Adjusting the transverse strain of ZnS (zinc blende) by varying the strain along [001] under uniaxial stress

The question here is which strain along [001] under uniaxial stress gives ZnS (zinc blende) a transverse strain of −1.13 %, to within 0.10 %. Calculations with LDA, run in GPAW, are used to answer it. Calculations are available only at the following settings: -3, -1.5, +1.5 and +3 %.

Starting at +1.5 %, the result is −0.56 %. The value so far is too high. Since a crystal that is stretched in one direction usually shrinks across it, the next run moves to +3 %, which gives −1.11 %. That is within the tolerance, and no further run is needed.